We seek, among 11 crystals of space group R-3m, one whose elastic constant C11 is 138.5 GPa within 10.0 GPa, calculating the elastic constant C11 of one candidate at a time with PET-MAD-S 1.6 in UPET. The table lists the mean nearest-neighbour distance of each candidate as obtained in earlier calculations.

```
candidate,mean nearest-neighbour distance (Å)
Ca4Li2CdHg,3.29
AgSn2As2,2.75
Sr3Bi2O8,2.09
Hf5SiN8,2.04
Zr7C3N4,2.30
ZnPbS2,2.68
Y2CF,2.50
Sr2AsBr,3.14
Sc6InN7,2.25
Ta2Nb2MoC5,2.22
Ta3WC4,2.21
```

Among crystals of space group R-3m, a larger mean nearest-neighbour distance has mostly gone with a lower elastic constant C11 in earlier results. The choice of candidate follows this trend.

First, Sr2AsBr. Result: 64.0 GPa. Below the target, so the choice moves to a smaller mean nearest-neighbour distance. AgSn2As2 (2.75 Å) gives 89.3 GPa. The result falls short of the target. Next: ZnPbS2, whose mean nearest-neighbour distance is smaller (2.68 Å). Result: 101.3 GPa. Since the last result is too low, the next candidate has a smaller mean nearest-neighbour distance: Y2CF, at 2.50 Å, giving 180.2 GPa. Result: no crystal found. From the results so far and the rule that guided the search, the wanted crystal should have a mean nearest-neighbour distance between 2.50 Å and 2.68 Å. No untried candidate lies in this interval. Closest result: ZnPbS2, with 101.3 GPa.